The task is to find which of 13 silver-doped crystals has a substitution energy of 6.555 eV, within 0.300 eV. The substitution energy is computed with r2SCAN in the unnamed code, one candidate at a time.

Previous calculations provide the distance to the site's neighbours for every candidate:

| candidate | crystal structure | defect | mean distance to neighbours (Å) |
|---|---|---|---|
| NiPdSi2 | Pmn2_1 | Ag-doped, cell of 32 atoms | 2.63 |
| Zn2HgTe2Se | Cm | Ag-doped, +4.5% biaxial strain in the (10-10) plane, cell of 24 atoms | 2.70 |
| LaIrSi3 | I4mm | Ag-doped, cell of 25 atoms | 2.54 |
| Ir3Mo | P6_3/mmc | Ag-doped, cell of 24 atoms | 2.77 |
| La2Al7Cu | P4mm | Ag-doped, cell of 40 atoms | 2.59 |
| Ir3W | P6_3/mmc | Ag-doped, cell of 24 atoms | 2.77 |
| MgZnO2 | P-4m2 | Ag-doped, cell of 32 atoms | 2.19 |
| PbTiO3 | P4mm | Ag-doped, cell of 40 atoms | 2.07 |
| MgZnSe2 | R3m | Ag-doped, cell of 28 atoms | 2.63 |
| CaSO4 | Cmcm | Ag-doped, cell of 48 atoms | 2.50 |
| ZnCdSi2As4 | I-4 | Ag-doped, cell of 40 atoms | 2.54 |
| CaZnO2 | P3m1 | Ag-doped, cell of 48 atoms | 2.23 |
| Zn4CdTe4Se | Imm2 | Ag-doped, cell of 50 atoms | 2.70 |

In earlier results for silver-doped crystals, candidates with a larger distance to the site's neighbours mostly showed a lower substitution energy. That trend guides the selection here.

The calculation for Ag-doped MgZnSe2, our first candidate, returns 2.295 eV.

To bring the value up toward the target, we try a smaller distance to the site's neighbours. Ag-doped CaZnO2, at 2.23 Å, gives 6.490 eV.

This crystal falls within the tolerance of the target, so the search ends with it.